**Searching crystals of space group I4/mmm for a chosen transverse speed of sound**

Here we look for a crystal with a transverse speed of sound of 4.060 km/s, within 0.100 km/s, among 15 crystals of space group I4/mmm. One candidate at a time is calculated with r2SCAN using the unnamed plane-wave code. Before we start, let's look at the mean nearest-neighbour distance of each candidate, as found in earlier calculations.

```
candidate     mean nearest-neighbour distance (Å)
VCo2Si2                                      2.30
Nb2W2C3                                      2.14
Nb3CN2                                       2.16
Ba3Sn2O7                                     2.24
Ba2Fe2H2Se2O                                 2.47
TiCo2Si2                                     2.32
Ta2NbC3                                      2.21
Ru2Ge3                                       2.59
CoSi2                                        2.31
YSc2InAs4                                    2.81
K2Na3Cl5                                     2.82
CuPt8                                        2.71
Ta8Cr                                        2.78
Sc3In2N5                                     2.25
HfTi2C3                                      2.15
```

Earlier results for crystals of space group I4/mmm show that those with a larger mean nearest-neighbour distance mostly have a lower transverse speed of sound. We can use this to guide the choice.

The first candidate is Sc3In2N5, and its transverse speed of sound comes out as 4.681 km/s. That is too high, so next is a crystal with a larger mean nearest-neighbour distance: Ba2Fe2H2Se2O, at 2.47 Å. It gives 2.474 km/s. Next, we draw a straight line through the last two results. It meets the target near a mean nearest-neighbour distance of 2.31 Å, so we take CoSi2, the closest remaining candidate at 2.31 Å, and get 4.039 km/s. This is the crystal we were looking for, so the search is finished.